To find which of 12 crystals of three elements reaches an effective hole mass of 0.52 mₑ to within 0.04 mₑ, candidates were calculated in turn using PBEsol as implemented in GPAW 26.7.0.

The band gap of each candidate is known from earlier calculations and is listed in the following table.

\begin{tabular}{lr}
\hline
candidate & band gap (eV) \\
\hline
Mg3TeSe2 (Cmc2\_1) & 2.39 \\
AlIn2As3 (Cm) & 0.30 \\
ZrSn3S8 (R-3m) & 0.56 \\
BaBeSe2 (P3m1) & 0.82 \\
ZnCd7Se8 (P3m1) & 0.53 \\
GePb3Te4 (R3m) & 0.71 \\
TaVO5 (Pmn2\_1) & 1.62 \\
HfSi5N8 (Pm) & 2.89 \\
CdZnS2 (Cm) & 1.38 \\
SrCN2 (R-3m) & 3.18 \\
Bi4Te3S3 (Cm) & 0.47 \\
ZnCd5Te6 (P31m) & 0.77 \\
\hline
\end{tabular}

For crystals of three elements, earlier calculations indicate that the effective hole mass is mostly larger where the band gap is larger. The search made use of this. A calculation for GePb3Te4, the first candidate, yields 0.17 mₑ. Too low a value calls for a larger band gap, so CdZnS2, with 1.38 eV, follows and gives 0.32 mₑ. From the last two results, a linear estimate points to a band gap of about 2.27 eV. Among the crystals not yet calculated, Mg3TeSe2 lies nearest, at 2.39 eV, and gives 0.53 mₑ. This crystal is therefore the one that was sought, and the search ended there.